# Searching crystals of space group R3m for a chosen band gap

Out of 8 crystals of space group R3m, one with a band gap of 1.594 eV is sought, within 0.070 eV. Each candidate is calculated in turn with PBE+D4 in CP2K 2026.2. Relaxation of the structures was done earlier, using PBE.

The table below gives the mean atomic mass of each candidate, known in advance.

```
candidate	mean atomic mass (u)
ZnHgTeSe	118
AlGa2InSb4	96
MgZn4S5	45
Al4GaP5	33
AlGa2InP4	51
AlGa2InAs4	73
Al5As3P2	42
In2AsP	84
```

The search relies on a trend seen in earlier results for crystals of space group R3m. Those with a higher mean atomic mass mostly have a smaller band gap.

The search starts with AlGa2InAs4, which gives 0.000 eV.

Too low. The search moves to a lower mean atomic mass and takes Al4GaP5 (33 u). Its result is 1.642 eV.

This crystal is the one that was looked for, and the search ends after two runs.